At which pressure does the extinction coefficient at 193 nm of CaAg2S2 (P-3m1) reach 1.667, within 0.004? We answer this with r2SCAN (shifted to the G0W0@HSE06 gap) calculations in VASP 6.6.1. The available runs cover 0, 5, 10 and 20 GPa and no other settings.

The first run, at 0 GPa, gives 1.534. The first run uses a setting at the end of the available range and gives a value that is too low. Only settings on one side remain, so the next run uses 10 GPa, which gives 1.666. The target of 1.667 is met within the tolerance, so no further run is needed.